Candidates: 12 crystals of space group P-3m1 that contain nitrogen. Target Debye temperature: 523.5 K, within 10.0 K. Method: PET-MAD-S 1.6 in UPET 0.3.1, one candidate at a time. Below, each candidate appears with its known mean atomic mass.

| candidate | mean atomic mass (u) |
|---|---|
| ZrHfVN3 | 60 |
| YAl2N3 | 31 |
| HfTiN2 | 64 |
| Nb4Si2CN | 57 |
| ZrNbN2 | 53 |
| Hf2MoN3 | 82 |
| Hf2VN3 | 75 |
| NbMo3N4 | 55 |
| Nb4Ru2CN | 75 |
| Y2AlN3 | 41 |
| Ti3Mo3C2N4 | 43 |
| Zr3CN2 | 52 |

For crystals of space group P-3m1 that contain nitrogen, mean atomic mass and Debye temperature tend to move in opposite directions. Earlier results show a higher mean atomic mass mostly paired with a lower Debye temperature. This steers the choice. The search starts with ZrNbN2. The result is 540.3 K. The result is too high. Next is Nb4Si2CN, with a higher mean atomic mass (57 u). It gives 543.8 K. The result for Nb4Si2CN moved away from the target. This goes against the rule of thumb. The mean atomic mass alone does not decide the outcome. As the value was above the target, HfTiN2 was calculated next, having a higher mean atomic mass, 64 u. It gave 568.8 K. HfTiN2 breaks the rule of thumb. Its result lies further from the target. So the mean atomic mass is not all that counts. We are too high. A crystal with a higher mean atomic mass should help. Hf2VN3 has 75 u and gives 522.9 K. This crystal meets the target of 523.5 K. The search stops.